Target: a lattice parameter a of 4.10 Å (tolerance 0.01 Å) for SrNbO3 (cubic perovskite), to be reached by adjusting the share of Nb replaced by Zr. Method PBE, code unnamed. The available settings are 0, 33.3, 66.7 and 100 %, and runs at any other setting are not possible.

At 100 %, the result is 4.17 Å.

Too high at the extreme setting, so the next run moves inward. At 33.3 % the result is 4.10 Å. That meets the target of 4.10 Å. Search complete.